Search over strain along [010] under uniaxial stress for a target volume per atom of Zr2V3W4Mo (Cmm2)

The aim was to find the strain along [010] under uniaxial stress that brings the volume per atom of Zr2V3W4Mo (Cmm2) to 16.273 Å³, within 0.010 Å³. I calculated it with r2SCAN in VASP 6.6.1. I can only run the calculation at the following settings: 0, +1, +2 and +3 %.

My first run was at 0 %, and the result is 16.074 Å³. So far the value is too low. Since stretching a crystal usually gives it more volume, I moved to +2 %, which gives 16.203 Å³.

A straight line through the two latest runs points to about +3.1 %. The nearest available setting is +3 %, where I obtained 16.276 Å³. With this result the search is finished, after three runs in total.